The target was a bulk modulus of 147 GPa, within 4 GPa, and the candidates were 8 crystals that contain niobium. I calculated them one at a time with PET-MAD-S 1.6 in UPET 0.3.1.

Values of mean nearest-neighbour distance for all candidates were available from earlier calculations, as follows:

```
candidate    structure  mean nearest-neighbour distance (Å)
TaNbP2           P-6m2                                2.536
Nb2AsP           P-6m2                                2.565
ZrNbRuC          P-6m2                                2.367
HfTa2NbC4           Cm                                2.235
Nb6AlAu           Pm-3                                2.657
TaNb3            Fm-3m                                2.871
Nb2Mo2Si7Ge       P4mm                                2.600
TaNb2CN2            C2                                2.238
```

Among crystals that contain niobium, earlier results showed mean nearest-neighbour distance and bulk modulus mostly moving in opposite directions: a larger mean nearest-neighbour distance usually meant a lower bulk modulus. This guided the choice. I started with TaNb2CN2, which gave 266 GPa. That was too high, so I took a crystal with a larger mean nearest-neighbour distance next: Nb6AlAu, with a mean nearest-neighbour distance of 2.657 Å. It gave 145 GPa. With this crystal inside the tolerance, the search was complete after two runs.